## Tuning the Poisson's ratio of Sc4AlIn3N8 (Cm) by share of In replaced by Ga

Calculations with PET-MAD-S 1.6+D3(BJ) in UPET determine the share of In replaced by Ga at which the Poisson's ratio of Sc4AlIn3N8 (Cm) comes to 0.2454, within 0.0009. The available settings are limited to 0, 33.3, 66.7 and 100 %.

A first calculation at 66.7 % yields 0.2429. This is too low, and one run does not show which way to go. A second run at 0 % gives 0.2284. The direction was wrong. On the other side, at 100 %, the result is 0.2459. This meets the target of 0.2454 within the tolerance, and the search stops after three runs. Interpolating between the runs places exactly 0.2454 at about 94.5 %.